## Locating the biaxial strain in the (001) plane that yields a desired maximum zone-centre phonon frequency without LO shift for SiGe5 (Imm2)

Using LAMMPS with Tersoff, we search for the biaxial strain in the (001) plane that brings the maximum zone-centre phonon frequency without LO shift of SiGe5 (Imm2) to 430 cm⁻¹ within 1 cm⁻¹. Runs can be carried out only at -0.75, 0, +0.75 and +1.5 %, with no intermediate settings.

A first calculation at +0.75 % returns 424 cm⁻¹. The value is too low. To learn which way to move, a second run at +1.5 % is made, giving 420 cm⁻¹. The last step went the wrong way, so -0.75 %, on the other side, is next. It gives 430 cm⁻¹. The search is complete after three runs, since this value matches the target within the tolerance.